### The band gap of Cd3TeS2 (Cmc2_1) as a function of strain along [100] under uniaxial stress

My aim in this section is to find the strain along [100] under uniaxial stress at which Cd3TeS2 (Cmc2_1) attains a band gap of 0.79 eV, to within 0.01 eV. The calculations were done with LDA, using CP2K. The available data are limited to the settings 0, +1.2, +2.4 and +3.6 %.

At 0 %, the starting point, the result is 0.82 eV.

I began at one end of the range of settings, and the result there was too high. All remaining candidates lie on the opposite side, so the second run uses +2.4 %. It gives 0.76 eV.

A linear estimate from the last two results places the target near +1.2 %. I therefore ran at +1.2 %, the closest setting available, which gives 0.79 eV.

With this result inside the tolerance, no further runs are needed. The search took three runs.